We screen 10 crystals of space group Pm for a minimum direct gap of 2.77 eV, within 0.10 eV, calculating one candidate after another with HSE06@PBE in GPAW 26.7.0. All structures had been relaxed with PBEsol before these calculations.

Each candidate's mean atomic mass is already available, as listed below.

```
candidate     mean atomic mass (u)
Ga4SeS3                       56.8
ZnSnS2                        62.1
TaNbSb2O10                    48.4
ZnSnSe2                       85.5
SiGe                          50.4
AlGa2InSb4                    96.0
Zn2AlGa2InO8                  38.6
Al2GaBiO6                     42.9
Al6GaInN8                     28.7
HfSi2Ge3N8                    40.3
```

Among crystals of space group Pm, a higher mean atomic mass has mostly gone with a smaller minimum direct gap in earlier results. The search uses this as a guide.

The first candidate is ZnSnS2, with a minimum direct gap of 1.87 eV. This is too low, so a crystal with a lower mean atomic mass is next: TaNbSb2O10, at 48.4 u. It gives 3.35 eV. By a straight line through the two latest results, the target lies near a mean atomic mass of 53.8 u. Ga4SeS3, at 56.8 u, is nearest and gives 2.79 eV. The result is within tolerance, and the search ends with this crystal after three runs.